**The maximum zone-centre phonon frequency without LO shift of ZrHf3O8 (I-42m) as a function of biaxial strain in the (001) plane**

The question here concerns ZrHf3O8 (I-42m): for what biaxial strain in the (001) plane is its maximum zone-centre phonon frequency without LO shift equal to 680 cm⁻¹, within 3 cm⁻¹? I address it with PBEsol, as implemented in the unnamed plane-wave code. Calculations are available only at the following settings: -2, -1, 0, +1 and +2 %.

The run at 0 %, with which I began, gives 699 cm⁻¹.

That is too high, but from one point alone I cannot tell which direction lowers it. I therefore tried −1 % and obtained 716 cm⁻¹.

Drawing a straight line through the two most recent points, I expect the target at about +1.1 %. The nearest setting I can use is +1 %, giving 682 cm⁻¹.

With this result inside the tolerance, no further runs are needed. The search took three runs.